For CrCo2Ge (Heusler), the biaxial strain in the (110) plane is to be found at which the volume per atom equals 11.047 Å³ within 0.030 Å³. Runs are made with MS2 in GPAW 26.7.0. Calculations are available only at the settings -4.5, -3, -1.5 and 0 %.

At -4.5 %, a value of 10.805 Å³ is obtained. So far the value is too low. It is known that stretching a crystal usually gives it more volume, and the search is therefore moved to -3 %, where 11.036 Å³ results. The target of 11.047 Å³ is thus reached within the tolerance, and the search ends here.